Which of 11 indium-doped crystals has a change in volume per atom of 5.228 %, within 0.200 %? To find out, the change in volume per atom is calculated with PBEsol in VASP, one candidate at a time.

Earlier calculations give the distance to the site's neighbours of each candidate, as listed below.

```
candidate  crystal structure                                                               defect  mean distance to neighbours (Å)
SnPb3S4                 Cmmm                                           In-doped, cell of 32 atoms                             2.92
TaSiC2                  P3m1                                           In-doped, cell of 36 atoms                             2.22
BN               zinc blende                                           In-doped, cell of 54 atoms                             1.91
Al4CuPt3                  R3                                           In-doped, cell of 32 atoms                             2.71
ZnHgSe2                  R3m   In-doped, −1% biaxial strain in the (0001) plane, cell of 28 atoms                             2.61
Mg2SiSnN4                I-4                                           In-doped, cell of 32 atoms                             2.11
ZnGeN2                  R-3m                                           In-doped, cell of 28 atoms                             2.25
ZnWO4                   P2/c                                           In-doped, cell of 24 atoms                             2.16
Si5SnC6                 P3m1                                           In-doped, cell of 48 atoms                             2.12
MgSe             zinc blende                                           In-doped, cell of 54 atoms                             2.73
Al2CuIr                 Cmme  In-doped, +1.2% biaxial strain in the (010) plane, cell of 32 atoms                             2.76
```

Earlier results for indium-doped crystals show that those with a larger distance to the site's neighbours mostly have a smaller change in volume per atom. This guides the choice of the next candidate. For In-doped TaSiC2, the first candidate, the result is 0.670 %. The result is too low. Aiming higher, we pick a candidate with a smaller distance to the site's neighbours, namely In-doped BN with 1.91 Å, and obtain 5.177 %. The value lies within the tolerance, which makes this crystal the answer to the search.